For AlB3N4 (P-4m2), where does the in-plane stress hit 18.263 GPa, to within 2.000 GPa, as we vary the biaxial strain in the (110) plane? We find out with PBE in GPAW. What we have to work with is a fixed set of settings, namely -3, -1.5, +1.5 and +3 %.

Our opening run at -3 % yields -21.435 GPa. What we have so far is too low. Physics helps here: more stretching needs more tensile stress. Following that, the next setting is +1.5 %, and it gives 9.153 GPa. A straight line through the last two runs reaches the target at about +2.8 %. The nearest setting we can use is +3 %, and it gives 17.419 GPa. That result is within the tolerance, and the search ends.